The question is at which strain along [001] under uniaxial stress the volume per atom of NiSi (Pnma) reaches 11.95 Å³, within 0.01 Å³, and r2SCAN calculations in the unnamed plane-wave code are used to find it. The choice is restricted to -1.2, 0, +1.2 and +2.4 %, since those are the only settings at which runs can be made.

At 0 %, the first result is 11.90 Å³.
At this point the result is too low. We know that stretching a crystal usually gives it more volume, so the search moves to +1.2 %, and that run gives 11.94 Å³.
This is close enough to the target of 11.95 Å³, and the search ends after two runs.